For In2O3 (Ia-3), we search for the pressure that gives a band gap of 1.097 eV, within 0.020 eV. Each run uses PBEsol in VASP. The crystal structures used here are relaxed beforehand with PBE. We can run the calculations only at 0, 3, 6, 9 and 12 GPa.

We begin with 0 GPa, which gives 0.860 eV. Our first run sits at an extreme setting, and its value comes out too low. Only settings on one side remain, so we try 6 GPa next, which gives 1.058 eV.

The direction is right but the step falls short. A run at 9 GPa gives 1.147 eV. The search ends without a match. The neighbouring settings 6 GPa and 9 GPa bracket 1.097 eV, yet both results miss the tolerance. 6 GPa comes closest at 1.058 eV, and linear interpolation between the two puts the target at about 7.3 GPa.